Search among crystals of space group P-3m1 for a target minimum direct gap

Among 11 crystals of space group P-3m1, the search looks for a minimum direct gap of 1.345 eV, allowing 0.100 eV. Each candidate is calculated separately with LDA in Quantum ESPRESSO 7.5. From earlier calculations, the mean nearest-neighbour distance is known for each candidate. The values are:

| candidate | mean nearest-neighbour distance (Å) |
|---|---|
| Sr3Ti2SnO9 | 2.09 |
| MoTeSe | 2.58 |
| ScGaCu2O4 | 1.86 |
| SrCd2As2 | 2.76 |
| Mg2CdO3 | 2.13 |
| Al5InN6 | 2.04 |
| HfSnS4 | 2.53 |
| BaCd2As2 | 2.81 |
| Sr3ZrTi2O9 | 2.10 |
| Pb3TeSe2 | 3.05 |
| CaCd2As2 | 2.73 |

The search is guided by earlier results for crystals of space group P-3m1, in which a larger mean nearest-neighbour distance mostly came with a smaller minimum direct gap. The search starts with Sr3ZrTi2O9, which gives 2.447 eV. Since the value is above the target, the search moves to a larger mean nearest-neighbour distance. HfSnS4, at 2.53 Å, yields 1.440 eV. This crystal is the one sought, and the search stops after two runs.